Adjusting biaxial strain in the (0001) plane to reach a target band gap in Si5GeSnC5 (R3)

For Si5GeSnC5 (R3), the question is which biaxial strain in the (0001) plane gives a band gap of 2.542 eV, with a tolerance of 0.020 eV. The runs use HSE06@PBE in GPAW. Structural relaxation was done beforehand with PBE, a different method from that of the calculations themselves. Calculations are available only at -2, 0, +1 and +2 %.

The calculation at 0 %, the first in the series, gives 2.398 eV. As the value falls short of the target and the direction is not yet known, the next run is at +2 %. It gives 2.185 eV. On a straight line through the last two runs, the target falls at roughly -1.4 %. The next run is therefore at -2 %, which gives 2.535 eV. This meets the target of 2.542 eV within the tolerance, which ends the search.